# The volume per atom of CdO (rock salt) as a function of share of Cd replaced by Sr

Calculations with PBEsol, performed in VASP 6.6.1, are used to determine the share of Cd replaced by Sr at which the volume per atom of CdO (rock salt) equals 16.386 Å³ to within 0.200 Å³. Calculations are available only at the following settings: 0, 25, 50, 75 and 100 %.

The first run, at 25 %, gives 13.968 Å³. The value is too low. Since one run alone does not indicate the direction, a further calculation is performed at 0 %. It yields 13.037 Å³. Drawing a straight line through the two most recent points, one expects the target at roughly 90 %. The run at 100 %, the nearest available setting, gives 16.915 Å³. The last two results, joined by a straight line, point to about 86 %. Calculation at the nearest available setting, 75 %, returns 15.945 Å³. The search ends without a setting that satisfies the tolerance. Between the neighbouring settings 75 % and 100 % the result passes the target of 16.386 Å³, but neither is close enough. The best available is 75 %, at 15.945 Å³. Linear interpolation places the target at about 86 %.

All runs of this study are tabulated below in the order of their execution.

```
share replaced (%)  volume per atom (Å³)
25                                13.968
0                                 13.037
100                               16.915
75                                15.945
```